Selection from crystals that contain nitrogen by minimum direct gap

This search looked among 11 crystals that contain nitrogen for one with a minimum direct gap of 1.18 eV, within 0.09 eV, calculating one candidate after another with PBE in VASP.

The candidates, with their mean nearest-neighbour distance from earlier calculations, were as follows.

```
candidate   structure  mean nearest-neighbour distance (Å)
GeSnN2           Ima2                                1.975
InAlN2          P-6m2                                2.066
ScAl4BN6         P3m1                                1.838
Ga2InN3        I4/mmm                                2.103
Ba2Hf2H3N3      P-4m2                                2.271
Ga2BAsN4           Pm                                1.772
Si2N2O         Cmc2_1                                1.677
ScIn7N8          C2/m                                2.330
AgNO3            R-3c                                1.518
Al2B3PN4         Imm2                                1.760
CdGeN2         P2_1/c                                1.965
```

For crystals that contain nitrogen, a larger mean nearest-neighbour distance had mostly gone with a smaller minimum direct gap in earlier results, and this was used to decide which candidate to try.

First, GeSnN2 was calculated: 1.54 eV. The value was above the target. A larger mean nearest-neighbour distance was needed, and Ga2InN3, at 2.103 Å, gave 1.13 eV. That result was within the tolerance, and the search among the crystals ended with this one.